We want the band gap of HfSiSn2O8 (Cmmm) to be 1.985 eV, within 0.020 eV, and vary the biaxial strain in the (001) plane to get there. The calculations use revTPSS in VASP. The calculations are limited to -1.5, 0, +1.5 and +3 %, and no other settings are possible.

We start at 0 % and obtain 2.161 eV.
The value is above the target. With a single point the direction is not yet known, so we try +1.5 % next and get 1.994 eV.
Since this lies within the tolerance, the setting is accepted and the search ends.